We search 12 crystals that contain zinc for one with a mean nearest-neighbour distance of 3.224 Å. A deviation of up to 0.030 Å is accepted. Each candidate is calculated in turn with r2SCAN in VASP.

For every candidate, the mean atomic mass is known beforehand. The following table gives it.

```
candidate    structure  mean atomic mass (u)
Zn2GeSnAs4       I-42m                 77.72
MgZn2CdO4           C2                 41.43
Zn2CdSeS2         P3m1                 64.38
Sc3ZnGaCdO8        R3m                 36.46
ZnAl2        CdI2 type                 39.78
CaZn2Sb2         P-3m1                 82.87
Ti4ZnSiC2        P-6m2                 38.62
La3Zn2Ag         P-3m1                109.23
ZnSn2Pb3S6        P4mm                 93.06
Zn2Pb2As3P          C2                100.11
Zn3TeSe2         P-3m1                 80.28
Ca2ZnCl2O2      I4/mmm                 35.49
```

Among crystals that contain zinc, a higher mean atomic mass mostly goes with a larger mean nearest-neighbour distance. Earlier results show this. We use it to choose the next candidate.

First, ZnSn2Pb3S6 is calculated. Its mean nearest-neighbour distance is 2.637 Å. Since the result is too low, the next candidate has a higher mean atomic mass. It is La3Zn2Ag, whose mean atomic mass is 109.23 u. The calculation gives 3.233 Å. This value is close enough to 3.224 Å. The search is complete after two runs.